Among 8 crystals that contain indium, which one has a band gap of 1.490 eV to within 0.060 eV? We calculate the band gap with WC in SIESTA 5.4.2, taking one candidate at a time. Before these calculations, the structures were relaxed with a different method, r2SCAN. The known values of the mean atomic mass for all candidates are collected in the table below.

```
candidate    structure  mean atomic mass (u)
In5BN6              R3                    56
AlGa2InP4           Cm                    51
InAg2AuPd          R3m                   127
Sc3Ga2InN6        C2/c                    39
ScAlIn2N4          I-4                    45
Al2In4Sb3N3       P3m1                    77
GaIn4As2P3        Imm2                    77
In2Te        CdI2 type                   119
```

We know from earlier results that, within crystals that contain indium, a higher mean atomic mass usually comes with a smaller band gap, and we let this guide the choice. We begin with AlGa2InP4, whose band gap comes out at 1.098 eV. We are below the target, so a crystal with a lower mean atomic mass comes next. For Sc3Ga2InN6, with 39 u, the value is 1.520 eV. The result agrees with the target within the tolerance, so the search ends with this crystal.